Using GPAW with PBEsol, runs for GeSn (zinc blende) at different values of thickness of a hydrogen-capped film with (110) faces are made until the electron affinity comes within 0.030 eV of 3.769 eV. Only 4.3, 6.5, 8.6 and 10.8 Å are available as settings for the runs.

The search starts at 4.3 Å, which gives 3.385 eV. With the starting run at the edge of the range and its value too low, all remaining candidates lie on one side. Result for 6.5 Å: 3.674 eV. Still short of the target, though the direction was right. Next is 8.6 Å, with 3.781 eV. This meets the tolerance. Search finished.